For La2AlFeO6 (P4/mmm), we search for the pressure that brings the lattice parameter a to 3.721 Å, allowing a deviation of 0.006 Å. All runs use PET-OMat-S in UPET. Only the following settings are available for runs: 0, 5, 10 and 20 GPa.

At 0 GPa, the starting point, the result is 3.835 Å. Our current result is too high. We know that pressure usually shortens the lattice parameters, and this tells us to move to 10 GPa. There the value is 3.769 Å. The linear estimate from the last two runs is about 17.3 GPa. The nearest setting we can use is 20 GPa, and it yields 3.719 Å. Since this is within the tolerance, the search is finished after three runs.